Crystals of space group P4/mmm: picking a crystal with the desired volume per atom

The task is to find, among 10 crystals of space group P4/mmm, one whose volume per atom is 12.82 Å³ within 0.70 Å³. The volume per atom comes from PBE calculations in VASP 6.6.1, run for one candidate at a time. Every candidate has a known mean atomic mass, shown in the following table.

| candidate | mean atomic mass (u) |
|---|---|
| CdSe2 | 90.1 |
| Al5Cu | 33.1 |
| CoPdGe3 | 76.6 |
| Mg4Br | 35.4 |
| Ba3SbS2 | 99.6 |
| YReSe4 | 98.5 |
| Sc2SO | 34.5 |
| MgZr2N2 | 47.0 |
| TaOF | 72.0 |
| Be2Pd | 41.5 |

For crystals of space group P4/mmm, earlier results link a higher mean atomic mass to a larger volume per atom in most cases. This is used to pick the next candidate.

First up is YReSe4. Its volume per atom comes out at 22.87 Å³. To bring the value down, the next candidate has a lower mean atomic mass: TaOF (72.0 u). The result is 12.43 Å³. That result is within the tolerance of the target, so this is the crystal the search was after.